It is to be determined at which biaxial strain in the (0001) plane a density of 4.768 g/cm³ ± 0.005 g/cm³ is obtained for MgZn2O3 (P3m1). PBEsol calculations are run in VASP for this. Runs may be carried out at -0.75, 0, +0.75 and +1.5 %, and at no other settings.

A starting run at 0 % yields 4.737 g/cm³. It is known that stretching a crystal usually lowers its density. With the current value too low, the search was therefore moved to -0.75 %, which gave 4.771 g/cm³. With this, the target of 4.768 g/cm³ is met within the tolerance, and the search is ended. An exact 4.768 g/cm³ would be expected at about -0.684 %, as interpolated between the runs.